The question here is at which isotropic strain the volume per atom of InP (zinc blende) reaches 28.01 Å³, to within 0.20 Å³. We answer it with PBE calculations in the unnamed code. Only a fixed set of settings is available for the runs, namely -3, -2.5, -2, -1.5, -1, -0.5, 0, +0.5, +1, +1.5, +2, +2.5 and +3 %.

We begin at 0 % and obtain 26.46 Å³. The result so far is too low. Since a stretched lattice has more volume per atom, the next setting should lie on the side that corrects this, so we ran +0.5 %, which gave 26.86 Å³. Assuming the result changes linearly through the last two runs, the target lies at about +1.94 %. Using the nearest possible setting, +2 %, we obtain 28.08 Å³. This meets the target within the tolerance, and the search stops here. All together, three runs were made.